Which of 10 crystals with the zinc-blende structure has a lattice parameter a of 5.8874 Å, within 0.0500 Å? Candidates are calculated one by one, using MS2 in VASP. For guidance, the mean atomic mass of each candidate, already known, is tabulated below.

| candidate | mean atomic mass (u) |
|---|---|
| GaSb | 96 |
| TiC | 30 |
| NbC | 52 |
| BeS | 21 |
| GaP | 50 |
| AlSb | 74 |
| TiGe | 60 |
| InAs | 95 |
| ZrC | 52 |
| InSb | 118 |

Among crystals with the zinc-blende structure, a higher mean atomic mass has generally gone with a larger lattice parameter a in earlier results, and the search is steered accordingly.

We began with GaP, which gives 5.4434 Å. This is below the target, so a crystal with a higher mean atomic mass was chosen next: AlSb, whose mean atomic mass is 74 u. It gives 6.1749 Å. The straight line through the two latest results meets the target at a mean atomic mass of about 65 u. Among the remaining crystals TiGe, with 60 u, is closest, and its result is 5.8156 Å. Search closed after three runs. On the results to date and the rule used to guide the search, the required crystal should have a mean atomic mass between 60 u and 74 u. None of the candidates not yet tried falls within that range. The nearest result was that of TiGe, at 5.8156 Å.